Searching crystals that contain calcium for a target maximum zone-centre phonon frequency without LO shift

Among 13 crystals that contain calcium, one with a maximum zone-centre phonon frequency without LO shift of 668 cm⁻¹ (tolerance 20 cm⁻¹) is sought. Each candidate is calculated separately, MACE-MPA-0 in MACE 0.3.16.

From earlier calculations, the bulk modulus of each candidate is known:

```
candidate,structure,bulk modulus (GPa)
CaLa2HfO6,P2_1/c,131.32
Ba2CaNb3O9,Cmmm,164.92
CaCoNiP2,I-4m2,98.78
CaAl2Ga2,Imm2,47.93
Ba2CaWO6,Fm-3m,107.53
CaMgS2,R-3m,65.89
Ca3ZnO4,Pm-3m,111.12
CaY2CrO6,R-3,106.92
CaMg4Mn,P-6m2,30.04
CaLa2SiO6,R-3,140.46
Ca3Cd8,Im-3m,37.84
CaMgV2P4,P4/mmm,70.25
CaHfTa2O8,P2,144.53
```

For crystals that contain calcium, earlier results link bulk modulus and maximum zone-centre phonon frequency without LO shift: where the bulk modulus is higher, the maximum zone-centre phonon frequency without LO shift is mostly higher as well. This sets the order of the search.

The first candidate is CaHfTa2O8. Its maximum zone-centre phonon frequency without LO shift comes out as 813 cm⁻¹. Too high. Ca3ZnO4, whose bulk modulus is 111.12 GPa, is lower in bulk modulus and gives 398 cm⁻¹. A linear estimate puts the target at a bulk modulus of about 132.86 GPa. CaLa2HfO6 comes nearest with 131.32 GPa and yields 640 cm⁻¹. A straight line through the last two results puts the target at a bulk modulus of about 133.66 GPa. Nearest remaining: CaLa2SiO6 (140.46 GPa), which gives 677 cm⁻¹. This crystal meets the target within the tolerance. The search stops here.